# Selecting from crystals that contain bismuth by maximum zone-centre phonon frequency without LO shift

Which of 13 crystals that contain bismuth has a maximum zone-centre phonon frequency without LO shift of 434.5 cm⁻¹, within 10.0 cm⁻¹? We calculate the maximum zone-centre phonon frequency without LO shift with PET-OMat-S in UPET, one candidate at a time.

The starting point is the mean nearest-neighbour distance of each candidate, which earlier calculations supply as follows.

| candidate | structure | mean nearest-neighbour distance (Å) |
|---|---|---|
| In2Ag2Bi | P3m1 | 2.95 |
| RhBi | NiAs type | 2.80 |
| AlGaBiSb | P3m1 | 2.73 |
| AlRuBi2O6 | Pmm2 | 2.00 |
| LiBeBi | P4/nmm | 2.71 |
| Mg2CdBi2 | P-3m1 | 3.05 |
| NaBi2 | cubic Laves | 3.52 |
| Cd2BiAsS6 | P-31m | 2.53 |
| BiSb3Te4Se2 | Cm | 2.98 |
| InBiN2 | R-3m | 2.43 |
| MgAuBi | P4/nmm | 2.89 |
| ZrRuBi | P-62m | 2.81 |
| K3In3Bi2 | P-6m2 | 3.37 |

The choice of the next candidate follows a trend seen in earlier results for crystals that contain bismuth: a larger mean nearest-neighbour distance mostly comes with a lower maximum zone-centre phonon frequency without LO shift.

A first calculation, for MgAuBi, returns 184.8 cm⁻¹.

Since the result falls short of the target, the next candidate has a smaller mean nearest-neighbour distance. We take InBiN2 (2.43 Å) and find 431.8 cm⁻¹.

The crystal therefore satisfies the condition, and the search stops here.